Among 15 crystals of space group R-3m that contain fluorine, one is sought whose band gap equals 1.42 eV, to within 0.30 eV. Candidates are calculated one after another with PBE, using FLEUR. The calculations rest on crystal structures obtained beforehand by relaxation with PBEsol.

The following table lists the candidates together with their mean atomic mass, which is already known.

```
candidate  mean atomic mass (u)
LuTeF                     107.2
Ag4AsF                     87.6
La2CF                      77.2
Na2IF                      48.0
LiHF2                      11.5
Ga2SbF                     70.1
TiOF                       27.6
NaAgF2                     42.2
SrCdF4                     46.0
InOF                       49.9
SrCaF4                     33.9
BaZnF4                     46.5
Li3AgF4                    25.6
YOF                        41.3
RbLuF4                     56.1
```

Earlier results for crystals of space group R-3m that contain fluorine show that those with a higher mean atomic mass mostly have a smaller band gap, and this tendency guides the choice of candidates.

The first calculation concerns Ag4AsF and yields a band gap of 0.00 eV.

This result is too low, so a crystal with a lower mean atomic mass is taken next: Ga2SbF, whose mean atomic mass is 70.1 u. It gives 0.00 eV.

Because this value is below the target, the next calculation concerns InOF, whose mean atomic mass is lower, at 49.9 u. It returns 1.54 eV.

This crystal thus satisfies the condition of the search, which ends here.